Finding the biaxial strain in the (001) plane that gives SrHfO3 (Pnma) a target density

At which biaxial strain in the (001) plane does the density of SrHfO3 (Pnma) come to 7.63 g/cm³, within 0.02 g/cm³? To answer this, PBEsol calculations are run in Quantum ESPRESSO at several settings. The set of settings for which runs can be carried out is fixed to 0, +1.2, +2.4 and +3.6 %.

A first run is made at +2.4 %. It gives 7.52 g/cm³.

The next setting follows from the fact that stretching a crystal usually lowers its density. Since the value so far is too low, the run is made at +1.2 %, and the result is 7.63 g/cm³.

The search is complete after two runs, because this value is within the tolerance.